A search of crystals of four elements for a target formation energy

This section shows how to search a set of 8 crystals of four elements for a formation energy of -2.967 eV/atom, within 0.100 eV/atom. The formation energy of each candidate is calculated in turn with PBEsol in VASP. The following table lists the known mean atomic mass of each crystal.

| candidate | mean atomic mass (u) |
|---|---|
| Ti2NbMoO8 (C2/m) | 34.4 |
| ZrTi2NbO8 (I-4m2) | 34.0 |
| Cd2HgSeS2 (P3m1) | 94.8 |
| AuBiAsCl (R3m) | 129.1 |
| ZrTiNb2O8 (I4/mmm) | 37.7 |
| Al5SbP2N2 (R3m) | 34.7 |
| Cs2Rb2NCl (Pm) | 81.0 |
| Ga3InB2As6 (P3m1) | 66.3 |

Earlier results for crystals of four elements show that those with a higher mean atomic mass mostly have a higher formation energy. We use this trend to guide our choice.

For the first run we choose Cs2Rb2NCl, and obtain -0.308 eV/atom. We are above the target, so we look for a lower mean atomic mass. The choice falls on ZrTi2NbO8, with 34.0 u, which gives -2.973 eV/atom. Its value matches the target of -2.967 eV/atom within the tolerance, so this crystal is the one we sought.